The aim is the strain along the line at right angles to a shortest lattice vector under uniaxial stress that brings the mean nearest-neighbour distance of WMoS4 (single layer) to 2.379 Å, within 0.001 Å. Calculations with Stillinger-Weber in LAMMPS answer this. Calculations are available only at -0.75, 0, +0.75 and +1.5 %.

The calculation at 0 % comes first and gives 2.384 Å. The current value is too high, and stretching a crystal usually moves its atoms apart. Accordingly, −0.75 % is tried next and yields 2.379 Å. The result matches the target of 2.379 Å within tolerance, and no further runs are needed.